The aim was to find which of 8 crystals that contain tellurium had a transverse speed of sound of 1.906 km/s, within 0.020 km/s. The transverse speed of sound was calculated for one candidate at a time with PET-OMat-S in UPET. The candidates and their known mean atomic masses are listed below.

| candidate | mean atomic mass (u) |
|---|---|
| GaAgTe2 (I-42d) | 108.20 |
| Zn2CdHgTe2Se2 (Pc) | 107.11 |
| CdPb4Te4Se (R3m) | 153.06 |
| Mn2TeSe (P3m1) | 79.11 |
| Mg6Te5Se (P31m) | 71.90 |
| Zn2Hg6Te6SeS (R3m) | 138.18 |
| Pb8TeSe3S4 (Pm) | 134.40 |
| Zn7HgTe7Se (Pm) | 101.90 |

Earlier results for crystals that contain tellurium showed that those with a higher mean atomic mass mostly had a lower transverse speed of sound. This trend guided the choice of candidates.

1. The first calculation, for CdPb4Te4Se, returned 1.115 km/s.
2. Since the value fell short of the target, Mg6Te5Se was chosen for its lower mean atomic mass of 71.90 u. Its result was 1.892 km/s.

It matched 1.906 km/s within the tolerance, which identified it as the crystal looked for. The search took two runs.